For CsLaMoO5 (P4/nmm), the pressure is sought that gives a minimum direct gap of 3.02 eV to within 0.01 eV. Each setting is evaluated with PBE in SIESTA. Calculations are available only at 0, 3, 6 and 9 GPa, so the question can be answered only for these settings.

For the first run, at 0 GPa, the value obtained is 2.96 eV. Because the opening run at the extreme end of the range already produced a value below the target, the search could move in one direction only. At 6 GPa the result was 3.05 eV. The last two runs, joined by a straight line, point to roughly 4.0 GPa. Since 3 GPa is the nearest setting available, it is calculated next and gives 3.02 eV. That value is acceptable, and the search is complete.